The target is a mean nearest-neighbour distance of 2.430 Å for Si3Sn (R3m), within 0.002 Å. I varied the biaxial strain in the (0001) plane and calculated each setting with LDA in VASP. Any run would have to use one of 0, +1.5, +3 and +4.5 %.

Starting at 0 %, I got 2.402 Å. Right now the value is too low. Since stretching a crystal usually moves its atoms apart, I moved to +3 %. The value there is 2.429 Å. This one is within the tolerance. The search is finished.